At which pressure does the maximum zone-centre phonon frequency without LO shift of NiPt (P4/mmm) come to 224.2 cm⁻¹, within 1.0 cm⁻¹? We settle this by calculations with SevenNet-0 in SevenNet 0.13.0. Calculations are available only at the following settings: 0, 4, 8 and 16 GPa.

We begin at 16 GPa and obtain 235.4 cm⁻¹. Starting at the limit of the range, the first run gave too high a value. The remaining settings all lie on one side of it. Of these, 4 GPa comes next. Its run gives 226.2 cm⁻¹. A straight line through the last two runs reaches the target at about 1.4 GPa. The nearest available setting is 0 GPa, which gives 221.3 cm⁻¹. Neither 0 GPa nor 4 GPa gives a result within the tolerance, although the target of 224.2 cm⁻¹ lies between their results. Since they are neighbouring settings, there is nothing left to try. We report 4 GPa as the closest, with 226.2 cm⁻¹, and note that a straight line between the two results reaches the target near 2.4 GPa.